Which of 10 crystals that contain oxygen has a volume per atom of 18.9 Å³, within 0.4 Å³? We calculate the volume per atom with optB88-vdW in VASP, one candidate at a time.

The table below lists the mean atomic mass of each candidate, which is already known:

```
candidate	structure	mean atomic mass (u)
MgGeO3	Cmcm	29.0
Ca2GaSbO6	P4/mmm	36.8
Ba3GaO	Pm-3m	99.5
MgTiO3	R3c	24.0
Hf3TiO8	P-43m	59.3
Sr2ScBiO6	R-3	52.5
Sr2TiSnO6	I4/m	43.8
Ta2O5	I4/mmm	63.1
ScCuTeO	Pmm2	63.0
Li2NbSbO6	R3	32.5
```

Earlier results for crystals that contain oxygen guide the search. In these crystals, the volume per atom is mostly larger when the mean atomic mass is higher.

We begin with Li2NbSbO6 and obtain 11.4 Å³. A higher mean atomic mass should raise the value, so we try Hf3TiO8 (59.3 u) and find 10.8 Å³. The value for Hf3TiO8 moves the wrong way. Clearly the mean atomic mass is not all that counts. Since the value is too low, we choose Ba3GaO, with a higher mean atomic mass of 99.5 u. The calculation gives 31.6 Å³. Too high, so we pick a crystal with a lower mean atomic mass, namely ScCuTeO at 63.0 u. It yields 18.4 Å³. A linear estimate gives a mean atomic mass of about 64.4 u. Ta2O5 comes nearest among the remaining candidates, with 63.1 u, and its result is 19.2 Å³. That matches the target of 18.9 Å³, and the search stops after five runs.